Finding a crystal with a set band gap among crystals of space group Cm

Of 11 crystals of space group Cm, we looked for one with a band gap of 2.176 eV to within 0.100 eV, calculating the band gap with rev-vdW-DF2 in CP2K 2026.2 for one candidate at a time. All structures had first been relaxed with r2SCAN.

For guidance, the mean atomic mass was already available for every candidate, as listed.

```
candidate   mean atomic mass (u)
GaInSb2                      107
Si4SnC5                       29
Pd2Pt2SiGe                   117
GeSnC2                        54
TaNb3VN5                      58
TaNb4N5                       62
HfWN                         125
YScAl4N6                      27
YScIn4N6                      56
Sc5InN6                       35
YScGa4N6                      41
```

The choice was guided by earlier results for crystals of space group Cm: a higher mean atomic mass mostly went with a smaller band gap.

1. We started with YScGa4N6, which gave 2.583 eV.
2. The result was above the target, so GeSnC2 came next, at a higher mean atomic mass of 54 u. It gave 2.130 eV.

This crystal was the one sought, which ended the search.